Strain along [010] under uniaxial stress needed for a chosen volume per atom in Zr3Ti3C2N4 (Pmm2)

Goal: find the strain along [010] under uniaxial stress that gives Zr3Ti3C2N4 (Pmm2) a volume per atom of 11.07 Å³, to within 0.02 Å³. Each run is an r2SCAN calculation in VASP 6.6.1. The search is limited to -2.4, -1.2, 0, +1.2 and +2.4 %. Runs at other settings are not possible.

First run: 0 %, giving 11.15 Å³. Because stretching a crystal usually gives it more volume, a result that is too high calls for a move toward -1.2 %. That run gives 11.07 Å³. This is within the tolerance, so the search ends.